## Finding the thickness of a film with (001) faces that gives MoB (Cmcm) the wanted mean nearest-neighbour distance

The goal is a mean nearest-neighbour distance of 2.009 Å for MoB (Cmcm), with a tolerance of 0.001 Å, and the setting we vary is the thickness of a film with (001) faces. Each run is a PBEsol calculation in GPAW 26.7.0. We can only run the calculation at a fixed set of settings, namely 4.6, 6.1, 7.7 and 9.2 Å.

We start at 6.1 Å and get 2.023 Å. We're above the target, and from one run we can't see which way to go. The next run, at 7.7 Å, gives 2.031 Å. That step went the wrong way, so we go to the other side, to 4.6 Å. It gives 2.009 Å. This result is within the tolerance, which ends the search.